# Locating the strain along [100] under uniaxial stress at which V2O5 (P2_1/m) attains a given density

This section reports on a search for the strain along [100] under uniaxial stress at which V2O5 (P2_1/m) attains a density of 3.822 g/cm³, with a tolerance of 0.004 g/cm³. All runs use PET-MAD-S 1.6+D3(BJ) in UPET. It should be noted that results can be obtained only at -1.2, 0, +1.2 and +2.4 %.

The initial run was made at -1.2 % and produced 3.879 g/cm³.

It is established that stretching a crystal usually lowers its density. Given that the value so far is too high, the next setting to examine is +1.2 %, and its result is 3.823 g/cm³. The search is therefore complete, having required two runs in total.